At which biaxial strain in its plane does the minimum direct gap of WTeSe (single layer) reach 1.600 eV, within 0.010 eV? This is answered with HSE03 calculations in VASP. Before these calculations, all structures were relaxed with PBEsol. The accessible settings are limited to 0, +0.75, +1.5 and +2.25 %, and no intermediate values can be run.

Starting at +2.25 %, the result is 1.505 eV. With the first run at the end of the available range and its result too low, all remaining candidates lie on one side. +0.75 % is tried next and gives 1.700 eV. From a linear estimate through the last two runs, the target lies near +1.52 %. The run at +1.5 %, the closest available, gives 1.599 eV. Here the result falls within the tolerance, which concludes the search.

All runs described above are listed below in the order in which they were made.

```
strain (%)  minimum direct gap (eV)
2.25                          1.505
0.75                          1.700
1.5                           1.599
```